# Thickness of a film with (010) faces and the minimum direct gap of MgZnCdO3 (Cm)

We search for the thickness of a film with (010) faces that brings the minimum direct gap of MgZnCdO3 (Cm) to 2.97 eV within 0.02 eV, using HSE06@PBE in GPAW. We relax all structures with PBEsol before these calculations. We can run calculations only at 5, 6.6, 8.3 and 10 Å.

The search begins at 5 Å, which gives 3.24 eV. The search opens at the extreme end of the range, and the result there is too high. That leaves settings on one side only. We run 8.3 Å next and obtain 2.98 eV. That meets the target of 2.97 eV within the tolerance, and the search stops.